## Dependence of the volume per atom of TaC (rock salt) on biaxial strain in the (111) plane

A search was made for the biaxial strain in the (111) plane that brought the volume per atom of TaC (rock salt) to 10.98 Å³, within 0.03 Å³, using calculations with LAK in VASP 6.6.1. Only the settings -3.6, -2.4, -1.2 and 0 % were accessible to the calculations.

At -3.6 %, the initial calculation yielded 10.80 Å³. The current value was too low, and because stretching a crystal usually gives it more volume, the search turned to the side this implied. At -1.2 % the result was 11.15 Å³. A linear estimate from the last two runs placed the target near -2.4 %. The run was made at the closest available setting, -2.4 %, and gave 10.98 Å³. This met the target of 10.98 Å³ within the tolerance, and no further runs were made.

The following table records every run in the sequence in which it was carried out.

```
strain (%),volume per atom (Å³)
-3.6,10.80
-1.2,11.15
-2.4,10.98
```